For Li2S (antifluorite), the question is which share of S replaced by Se brings the mean nearest-neighbour distance to 2.4934 Å within 0.0070 Å. Calculations with PET-OMat-S in UPET were used to find out. In practice, runs were possible at the following settings and no others: 0, 25, 50, 75 and 100 %.

The first run, at 50 %, gives 2.5129 Å. The value is above the target, but with only one result the direction is unclear, so I tried 25 % next, which gives 2.4912 Å. As this falls within the tolerance, no further runs were needed.